Pressure required for a target lattice parameter a in VMoN2 (P4/mmm)

At which pressure does the lattice parameter a of VMoN2 (P4/mmm) reach 2.9309 Å, within 0.0030 Å? Calculations with PBEsol in GPAW answer this. Runs are available only at 0, 5, 10, 15 and 20 GPa.

Starting at 0 GPa gives a value of 2.9702 Å. It is known that pressure usually shortens the lattice parameters. The value so far being too high, 5 GPa was chosen next and gave 2.9565 Å. A linear estimate from the last two results puts the target near 14.3 GPa. The closest setting is 15 GPa, which gives 2.9314 Å. The value is close enough to the target, so no further run is needed. The search took three runs.